**Finding a target volume per atom among crystals of three elements**

The task: among 14 crystals of three elements, find a crystal with a volume per atom of 16.968 Å³, within 0.400 Å³. SIESTA with vdW-DF calculates one candidate after another. For every candidate, we already know the mean atomic mass, listed here:

```
candidate         structure  mean atomic mass (u)
Zr3HfS8               P-4m2                    59
Ba2PbO4              I4/mmm                    78
LaLuO3               I4/mcm                    72
CaSnO3     cubic perovskite                    41
NaReO4             I4_1/amd                    46
ZrHfO4                   Pc                    56
Fe2Ge2O5              P-3m1                    37
ZrNbN2                 P3m1                    53
TiVO4                Pmn2_1                    27
Ge2N2O               Cmc2_1                    38
Ba3WS6                Fm-3m                    79
SnSiO4                   C2                    35
HfTaC2                P-4m2                    96
VWO5                   I4mm                    45
```

To choose among the candidates, the search uses what earlier results show for crystals of three elements, namely that a higher mean atomic mass mostly comes with a larger volume per atom.

Starting with Zr3HfS8, we find a volume per atom of 21.790 Å³.

This is too high, so the next candidate has a lower mean atomic mass: CaSnO3, with 41 u. It gives 14.094 Å³.

The last two points, on a straight line, place the target near a mean atomic mass of 48 u. We choose NaReO4, whose mean atomic mass of 46 u comes closest, and obtain 17.537 Å³.

A linear estimate gives a mean atomic mass of about 45 u. VWO5 comes nearest among the remaining candidates, with 45 u, and its result is 17.135 Å³.

That matches the target of 16.968 Å³, and the search stops after four runs.